The biaxial strain in the (010) plane is varied until the volume per atom of MnFe3 (Pmm2) lies within 0.02 Å³ of 10.03 Å³. The volume per atom is obtained with PBEsol in VASP 6.6.1. Only the settings -1.6, -0.8, 0, +0.8 and +1.6 % are available for calculation.

Starting at −1.6 %, the result is 9.67 Å³. The search has so far given a value that is too low. We used the fact that stretching a crystal usually gives it more volume to choose the next setting. That setting is −0.8 %. The result is 9.79 Å³.

A linear estimate gives about +0.80 %. The nearest setting that can be used is +0.8 %. It gives 10.02 Å³. The target is met within the tolerance. The search ends with this run.